### Search among crystals that contain tellurium for a target mean nearest-neighbour distance

Objective: identify which of 11 crystals that contain tellurium has a mean nearest-neighbour distance of 2.42 Å, within 0.03 Å. The mean nearest-neighbour distance is calculated for one candidate at a time with SevenNet-0 in SevenNet. Each candidate is listed with its mean atomic mass, which does not need to be calculated.

| candidate | structure | mean atomic mass (u) |
|---|---|---|
| Sn3Pb3Te5S | Pmmm | 137.3 |
| Sr2MgTeO6 | P4/mmm | 42.3 |
| NaY3TeSeS3 | P-6 | 65.8 |
| La2TeS2 | P-3m1 | 93.9 |
| Eu2TeSe | R-3m | 127.6 |
| ZnCd3HgTe4Se | C222 | 119.3 |
| Hg4Te2SeS | Pm | 146.1 |
| NaAlTe2 | P3m1 | 76.3 |
| CrAgTeSe | R3m | 91.6 |
| CdPbTeS | R3m | 119.8 |
| Mg2ZnCdTe4 | P3m1 | 92.1 |

Among crystals that contain tellurium, a higher mean atomic mass has mostly gone with a larger mean nearest-neighbour distance in earlier results. The next candidate is chosen on this basis.

1. For Mg2ZnCdTe4, the first crystal calculated, the mean nearest-neighbour distance comes out as 2.78 Å.
2. The value is too high. Sr2MgTeO6, with its lower mean atomic mass of 42.3 u, is calculated next and yields 2.09 Å.
3. From a linear estimate, the target corresponds to a mean atomic mass near 66.1 u. NaY3TeSeS3, with 65.8 u, is the nearest remaining choice and gives 2.65 Å.

Search terminated without result. From the results so far and the search rule, the sought crystal should have a mean atomic mass between 42.3 u and 65.8 u. None of the untried candidates falls in this interval. Closest value obtained: 2.65 Å, for NaY3TeSeS3.